For ScNbGa2Sb2 (Amm2), the biaxial strain in the (001) plane is sought that brings the mean nearest-neighbour distance to 2.8379 Å, within 0.0020 Å, using PET-MAD-S 1.6 calculations in UPET. Only the settings 0, +0.8, +1.6 and +2.4 % can be computed.

The search starts at +2.4 %, which gives 2.8499 Å. So far the result is too high. Because stretching a crystal usually moves its atoms apart, the search moves to +1.6 %. The result there is 2.8365 Å. The value falls within the tolerance, and no further runs are needed.